Exercise: at which pressure does the maximum zone-centre phonon frequency without LO shift of NaYAsBr (R3m) reach 217.7 cm⁻¹, within 1.0 cm⁻¹? Calculations with LDA in the unnamed plane-wave code answer this. Only the settings 0, 2, 4, 6 and 8 GPa can be used for runs.

We begin at 0 GPa and obtain 210.6 cm⁻¹.

Since the first run sat at the end of the range and came out too low, the search can move in one direction only. Step: 4 GPa, giving 223.7 cm⁻¹.

A straight line through the last two runs reaches the target at about 2.2 GPa. The nearest available setting is 2 GPa, which gives 217.6 cm⁻¹.

The result meets the target 217.7 cm⁻¹ within the tolerance, so no further run is needed.